Among 11 crystals of three elements, we look for one with a minimum direct gap of 1.63 eV within 0.20 eV, calculating the minimum direct gap with PBE+D3 in PySCF 2.15.1 for one candidate at a time. The calculations start from crystal structures relaxed with PBE.

Each candidate comes with a known mean atomic mass, collected in the table below.

| candidate | structure | mean atomic mass (u) |
|---|---|---|
| La2TeO2 | I4/mmm | 87.5 |
| AlGa3P4 | P3m1 | 45.0 |
| Si3SnO8 | Immm | 27.6 |
| Al2AsP | P3m1 | 40.0 |
| CaClF | P4/nmm | 31.5 |
| SrClF | P4/nmm | 47.4 |
| BaLiP | P-6m2 | 58.4 |
| BaLiAs | P-6m2 | 73.1 |
| BaClF | P4/nmm | 63.9 |
| Bi2SeO2 | I4/mmm | 105.8 |
| GaAlSb2 | Pmn2_1 | 85.1 |

Among crystals of three elements, a higher mean atomic mass mostly goes with a smaller minimum direct gap, according to earlier results. The search uses this to pick the next candidate.

1. We calculate GaAlSb2 first and obtain 0.50 eV.
2. The result is too low. A lower mean atomic mass points to BaLiAs, with 73.1 u, and the calculation gives 0.67 eV.
3. This is too low, so we turn to a crystal with a lower mean atomic mass: BaClF, with 63.9 u, which gives 5.81 eV.

After three runs, the search ends without a match. The results so far and the rule that guides the search place the wanted crystal at a mean atomic mass between 63.9 u and 73.1 u, yet none of the untried candidates falls in this range. The closest result is that of BaLiAs, at 0.67 eV.